This study searches 9 crystals of space group Cm that contain nitrogen for a mean nearest-neighbour distance of 2.143 Å within 0.030 Å. Each candidate is evaluated in turn with GFN1-xTB as implemented in tblite. The candidates and their known values of the mean atomic mass are given in the following table.

```
candidate    mean atomic mass (u)
Ga6As4PN                     63.6
Al6As3P2N                    38.6
InB5As3N3                    36.3
B6SbN5                       21.4
Al5GaAs3P2N                  42.1
In5As4N                      88.8
Al3InAs3N                    54.3
B7SbN8                       19.3
AlB3AsN3                     22.0
```

Previous results for crystals of space group Cm that contain nitrogen reveal a positive correlation: those with a higher mean atomic mass mostly exhibit a larger mean nearest-neighbour distance. This informs the order of evaluation.

The search starts with In5As4N, yielding 2.459 Å. As this exceeds the target, a crystal with a lower mean atomic mass is chosen next: Ga6As4PN, with 63.6 u, which gives 2.336 Å. From a linear estimate through the last two points, the target should lie at a mean atomic mass of approximately 24.1 u. We therefore calculate AlB3AsN3 (22.0 u), the nearest remaining candidate, obtaining 1.591 Å. A linear estimate based on the two latest results gives a mean atomic mass of about 52.8 u. The closest remaining crystal, Al3InAs3N (54.3 u), yields 2.159 Å. This crystal thus satisfies the target, and the search ends after four runs in total.